## The effective hole mass across crystals of four elements and the search for a target value

The study searches 12 crystals of four elements for one with an effective hole mass of 0.811 mₑ, within 0.050 mₑ. We compute the effective hole mass for one candidate after another, using BLYP in Quantum ESPRESSO. Before these calculations, we relax the crystal structures with PBEsol. Previous calculations supply the minimum direct gap for each candidate, listed here.

```
candidate   structure  minimum direct gap (eV)
LiZnPTe4          I-4                     1.09
TiSiSn2O8         P-1                     2.10
ScAl2In3N6         Cm                     1.48
Al2Ga3InN6       P3m1                     1.15
Y3Al2InN6        P3m1                     1.52
LiZnPS4           I-4                     3.05
Al2GaInN4        P3m1                     1.38
ScIn3B2N6          Cm                     0.61
HfTiSn2O8         P-1                     2.14
Sc3Al2InN6       P3m1                     2.18
ScAl2BiO6       I-42m                     2.82
LiZnPSe4          I-4                     2.05
```

Among crystals of four elements, a larger minimum direct gap mostly goes with a larger effective hole mass, according to earlier results. The search uses this to pick the next candidate.

For Al2GaInN4, the first candidate, we obtain an effective hole mass of 0.703 mₑ.

The result falls short of the target. We therefore pick Y3Al2InN6, whose minimum direct gap is larger at 1.52 eV, and obtain 0.840 mₑ.

The search therefore ends with this crystal after two runs.